Finding a target maximum zone-centre phonon frequency without LO shift among crystals that contain copper

12 crystals that contain copper. Looking for a maximum zone-centre phonon frequency without LO shift of 348.6 cm⁻¹ (within 20.0 cm⁻¹). One calculation per candidate, PBE in the unnamed code.

Below is the mean nearest-neighbour distance for every candidate, taken from earlier calculations.

```
candidate,structure,mean nearest-neighbour distance (Å)
NiCu3Pt2,P-3m1,2.596
SrLaCuTeO6,F-43m,2.166
CoCuSi4,R-3m,2.329
NiCuAgSn,F-43m,2.717
LiCuO,I4/mmm,1.895
AlCuO2,P3m1,1.837
CuCl,wurtzite,2.332
Cu3AuSn4,C2/m,2.640
CuAg5Sn2,Immm,2.818
AlNiCu2,F-43m,2.504
TaCuO3,Cmcm,1.904
In2CuO4,spinel,2.095
```

We pick using a trend seen before in crystals that contain copper. Those with a larger mean nearest-neighbour distance mostly have a lower maximum zone-centre phonon frequency without LO shift. The trend is not assumed beyond crystals that contain copper. Began with CuCl, which gives 245.4 cm⁻¹. Too low a result points to a smaller mean nearest-neighbour distance, and SrLaCuTeO6, at 2.166 Å, is calculated next, yielding 541.9 cm⁻¹. Linear estimate for mean nearest-neighbour distance: 2.274 Å. CoCuSi4 is closest among those left, with 2.329 Å. Value 355.9 cm⁻¹. The crystal we looked for is found. The search ends.